## The electron affinity of films with (110) faces and the search for a match

There are 13 films with (110) faces to choose from. We want one with an electron affinity of 4.36 eV, give or take 0.05 eV. Each candidate is calculated in turn with PBEsol in the unnamed code.

The band gap of every candidate is already known from earlier calculations. Here they are.

| candidate | crystal structure | film | band gap (eV) |
|---|---|---|---|
| MgVO3(110) | Cmcm | 4.7 Å | 1.2 |
| Ge3Sn(110) | C2/m | 11.9 Å, H-capped | 0.4 |
| SrCaTe2(110) | P4/mmm | 19.4 Å | 1.6 |
| BeSnAs2(110) | I-42d | 11.9 Å | 0.3 |
| AgGaS2(110) | I-42d | 6.0 Å | 1.8 |
| GaAlN2(110) | P4/mmm | 4.1 Å | 1.1 |
| Ga2AsP(110) | I-42d | 5.9 Å | 0.2 |
| InAs(110) | zinc blende | 15.1 Å | 0.5 |
| AlInP2(110) | Pmc2_1 | 10.4 Å | 1.5 |
| ZnTe(110) | zinc blende | 15.0 Å | 1.6 |
| Ga2GeTe(110) | I-42d | 12.6 Å | 0.5 |
| CdPb4Te5(110) | I4/m | 21.2 Å | 0.4 |
| GaAlSb2(110) | I-42d | 17.4 Å | 0.5 |

Earlier results for films with (110) faces show a pattern. Those with a larger band gap mostly have a smaller electron affinity. This guides the choice of the next candidate.

The first candidate is AlInP2(110). Its electron affinity comes out at 3.96 eV.

The result is below the target. We turn to a crystal with a smaller band gap: GaAlN2(110), at 1.1 eV. Its result is 3.35 eV.

This goes the wrong way. GaAlN2(110) did not follow the trend, which shows that the band gap alone does not decide. We continue. To bring the value up, we need a smaller band gap. BeSnAs2(110) has 0.3 eV and gives 4.62 eV.

Too high. InAs(110) has a larger band gap, namely 0.5 eV, so it comes next. It gives 4.39 eV.

With 4.39 eV, InAs(110) is close enough. The search ends here.